Which of 12 films that contain arsenic has an electron affinity of 3.89 eV, within 0.03 eV? The electron affinity is calculated for one candidate at a time with PW91 in GPAW 26.7.0. The calculations use structures relaxed earlier with PBE. The table lists the band gap of each candidate as obtained in earlier calculations.

| candidate | crystal structure | film | band gap (eV) |
|---|---|---|---|
| In2BiAs(110) | – | 10 Å, As at the surface | 0.187 |
| Ga2AsP(110) | Pmc2_1 | 10.3 Å | 1.256 |
| Cd2Si2SbAs3(11-20) | – | 8 Å, Sb at the surface | 0.244 |
| Al2GaSbAs2(010) | – | 12 Å, Sb at the surface | 0.602 |
| In2AsP(11-20) | R3m | 6.4 Å | 0.630 |
| CdSiAs2(11-20) | – | 8 Å, As at the surface | 0.342 |
| Al2GaAs2P(010) | – | 12 Å, P at the surface | 1.081 |
| GaInAsP(010) | Cm | 8.3 Å | 1.234 |
| Al2GaAs3(010) | – | 12 Å, As at the surface | 1.089 |
| Al3Ga2As2P3(100) | Imm2 | 4.0 Å | 2.062 |
| Al5Ga5In5As9P6(010) | – | 10 Å, P at the surface | 0.833 |
| AlAs(110) | zinc blende | 6.1 Å | 0.360 |

The choice is guided by earlier results for films that contain arsenic, in which the electron affinity is mostly smaller where the band gap is larger.

Starting with Al5Ga5In5As9P6(010), the result is 4.32 eV. The value is too high. Ga2AsP(110) is calculated next, because its band gap of 1.256 eV is larger. The result is 3.88 eV. This crystal meets the criterion, and the search concludes after two runs.